For Ta3VO10 (Pm), the aim is a band gap of 1.96 eV within 0.01 eV. The pressure is varied, and each setting is calculated with optB88-vdW+U in VASP. The crystal structures used here had been relaxed beforehand with r2SCAN. Only the settings 0, 5, 10, 15 and 20 GPa were available for the runs.

The initial setting is 0 GPa, and it gives 1.82 eV. With the first run at the extreme setting and its value too low, there is no room to move outward. The search proceeds with 10 GPa and obtains 1.90 eV. That moved in the right direction, though not far enough. Continuing to 15 GPa gives 1.95 eV. This is within the tolerance of the target, so the search ends here.